**Identification among crystals of space group R3 of a crystal with a given band gap**

From a set of 13 crystals of space group R3, a crystal with a band gap of 2.2 eV (tolerance 0.2 eV) is sought. The calculations are carried out with r2SCAN in VASP, for one candidate at a time.

The table below shows the formation energy of each candidate, as obtained in earlier calculations.

```
candidate    formation energy (eV/atom)
BaTiFe2O6                         -2.44
Pd4Se5S3                          -0.27
Cu3Au2PdSn6                       -0.13
MgBe4Au3                          -0.11
MgCdGePbO6                        -1.70
Mg2SiSnO6                         -2.64
Si5Ge7                             0.03
Li7VO6                            -2.25
LaLuYAlO6                         -3.57
Be4CdAu3                          -0.02
Pd4Se3S5                          -0.27
Zn3Al2S6                          -1.11
Co4Se7S                           -0.27
```

The search is guided by earlier results for crystals of space group R3: in these, a higher formation energy is mostly accompanied by a smaller band gap.

1. The first candidate is Pd4Se5S3, whose band gap comes out as 0.0 eV.
2. With the value too low, MgCdGePbO6 is chosen next for its lower formation energy of -1.70 eV/atom. The calculation returns 1.0 eV.
3. A linear estimate from the two most recent results places the target near a formation energy of -3.42 eV/atom. The closest remaining candidate is LaLuYAlO6 (-3.57 eV/atom), which yields 4.6 eV.
4. A straight line through the last two results puts the target at a formation energy of about -2.32 eV/atom. Among the remaining candidates, Li7VO6 comes nearest, with -2.25 eV/atom, and it gives 2.2 eV.

The result is within the tolerance, and the search ends with this crystal.